Target: a mean nearest-neighbour distance of 2.7865 Å for BaLiP (P6_3/mmc), to within 0.0050 Å. Variable: share of Ba replaced by Sr. Calculations: PET-OMAD-S, UPET. Calculations are available only at 0, 25, 50, 75 and 100 %.

An initial calculation at 0 % gives 2.8426 Å. Run 1 was placed at a boundary setting and returned a value above the target. All remaining candidates lie on one side of it. The next run, at 50 %, returned 2.7604 Å. The straight line through the previous two results meets the target at roughly 34 %, so the next run is at 25 %, the closest setting available. It gives 2.7893 Å. This is within the tolerance of the target, and the search ends.